### Determination of the pressure at which WC (P-6m2) attains a specified volume per atom

The pressure at which the volume per atom of WC (P-6m2) reaches 10.23 Å³, within 0.01 Å³, is sought. It is determined by calculations with PBEsol in the unnamed plane-wave code. Runs are limited to the following settings: -2, -1, 0, 0.9, 2.1, 4.5, 9, 15, 22.5 and 30 GPa.

The first run, at 4.5 GPa, gives 10.18 Å³. Because pressure lowers the volume per atom, a value that is too low indicates on which side the search should continue. Accordingly, -2 GPa is tried next, and 10.34 Å³ is obtained. A straight line through the last two runs reaches the target at about 2.47 GPa. The nearest available setting, 2.1 GPa, gives 10.23 Å³. The target of 10.23 Å³ is thus reached within the tolerance, and the search ends here.